To find the share of Na replaced by Li that brings the lattice parameter c of Na5ReO6 (C2/m) to 5.0757 Å (tolerance 0.0300 Å), we ran a series of SevenNet-0 calculations in SevenNet. Only the settings 0, 40, 80 and 100 % are accessible in the present set of runs.

Starting from 40 %, we obtain 5.6174 Å. This is too high. Since one run does not show which direction to take, a second run was made at 80 %, giving 5.2963 Å. Continuing beyond the previous setting to 100 % gives 5.0867 Å. The result agrees with the target of 5.0757 Å within the tolerance, so the search stopped here.